**Matching a chosen mean nearest-neighbour distance within a set of crystals of space group R-3 that contain oxygen**

We want to find, among 8 crystals of space group R-3 that contain oxygen, one with a mean nearest-neighbour distance of 2.1120 Å give or take 0.0100 Å. Each candidate is calculated in turn using VASP 6.6.1 with r2SCAN.

Each candidate's mean atomic mass is available from the outset and is listed below.

| candidate | mean atomic mass (u) |
|---|---|
| In6WO12 | 56.04 |
| YScO3 | 36.37 |
| Sr2LaRuO6 | 51.12 |
| CrGeO3 | 34.52 |
| AgPO3 | 37.37 |
| BaTiB2O6 | 30.28 |
| Li2SbAsO6 | 30.66 |
| La2ScAlO6 | 44.58 |

Among crystals of space group R-3 that contain oxygen, a higher mean atomic mass has mostly gone with a larger mean nearest-neighbour distance in earlier results, and the search uses this to choose candidates.

To begin, we calculate La2ScAlO6 and obtain 2.0307 Å. We need to go up, so we try Sr2LaRuO6, whose mean atomic mass of 51.12 u is higher. The calculation gives 2.1165 Å. The result lies within the tolerance, which makes this crystal the answer.